Here there are 10 crystals that contain cadmium, and the goal is the one whose minimum direct gap comes to 0.89 eV, within 0.06 eV. Each candidate is calculated separately with PBEsol, using VASP. Each candidate's mean nearest-neighbour distance is already known from earlier calculations, and the table below lists them:

| candidate | structure | mean nearest-neighbour distance (Å) |
|---|---|---|
| MgCdTeSe | P3m1 | 2.6412 |
| CdSnPbS3 | P3m1 | 2.8106 |
| BeCd2Te2Se | I-4m2 | 2.5594 |
| Cd2SiGeO6 | R3 | 1.8970 |
| BeCd2HgTe4 | Pmm2 | 2.6278 |
| Be3CdO4 | Pm | 1.6601 |
| Mg5Cd3S8 | P-4 | 2.4582 |
| ZnCdSn4O10 | Amm2 | 2.0359 |
| Mg3CdTe4 | P-43m | 2.7906 |
| K2CdSiS4 | I-42m | 2.4127 |

For crystals that contain cadmium, earlier results show that the mean nearest-neighbour distance and the minimum direct gap mostly move in opposite directions, with a larger mean nearest-neighbour distance going along with a smaller minimum direct gap, and that guides the search. We start with Be3CdO4, and its minimum direct gap comes out as 1.71 eV. We're above the target, so we pick ZnCdSn4O10, whose mean nearest-neighbour distance of 2.0359 Å is larger. That gives 0.85 eV. This is the one we wanted, and the search ends after two runs.